**Tuning the Young's modulus of InCuSe2 (I-42d) by share of Se replaced by S**

The share of Se replaced by S is sought at which the Young's modulus of InCuSe2 (I-42d) comes to 70.16 GPa, within 0.50 GPa. The Young's modulus is calculated with r2SCAN in the unnamed code. Only the settings 0, 25, 50, 75 and 100 % are available for calculation.

Run 1 (50 %): 67.62 GPa.
The result falls short of the target. To find the direction, a second run is made at 100 %, giving 72.75 GPa.
By a straight line through the last two points, the target lies at about 75 %. Next run at 75 %, the nearest possible setting, gives 70.08 GPa.
That meets the target of 70.16 GPa within the tolerance, so no further run is needed.